Among 14 crystals that contain gold, one is to be found whose mean nearest-neighbour distance equals 2.902 Å within a tolerance of 0.020 Å. The candidates are calculated one after another, with r2SCAN in VASP.

The search is guided by the mean atomic mass, which is known for each candidate and given in the table below.

```json
[
  {"candidate": "CdAu", "structure": "CsCl type", "mean atomic mass (u)": 155},
  {"candidate": "Zr3Au", "structure": "Pm-3n", "mean atomic mass (u)": 118},
  {"candidate": "AuPd", "structure": "I4/mmm", "mean atomic mass (u)": 152},
  {"candidate": "AuRh3", "structure": "Cu3Au type", "mean atomic mass (u)": 126},
  {"candidate": "InAuPd2", "structure": "Heusler", "mean atomic mass (u)": 131},
  {"candidate": "In6Ni2CuAg3Au3", "structure": "R3", "mean atomic mass (u)": 119},
  {"candidate": "AuBr", "structure": "zinc blende", "mean atomic mass (u)": 138},
  {"candidate": "ZnAgAuGeTe4", "structure": "P2", "mean atomic mass (u)": 119},
  {"candidate": "CuAuPd2Sn2", "structure": "P-3m1", "mean atomic mass (u)": 118},
  {"candidate": "AlAu2BSe4", "structure": "I-4", "mean atomic mass (u)": 93},
  {"candidate": "CsAu3Te2", "structure": "P-3m1", "mean atomic mass (u)": 163},
  {"candidate": "LuAuGe", "structure": "P6_3mc", "mean atomic mass (u)": 148},
  {"candidate": "Ni3Au3Sn2", "structure": "Pm", "mean atomic mass (u)": 126},
  {"candidate": "In4AgAu3O8", "structure": "Imm2", "mean atomic mass (u)": 80}
]
```

For crystals that contain gold, earlier results indicate that the mean nearest-neighbour distance is mostly larger where the mean atomic mass is higher. This trend is used in choosing the next candidate. A first calculation is made for AlAu2BSe4, giving 2.256 Å. A value below the target calls for a crystal with a higher mean atomic mass. The choice falls on CdAu (155 u), which yields 2.910 Å. This result is within the tolerance of the target, so the search among the crystals is complete.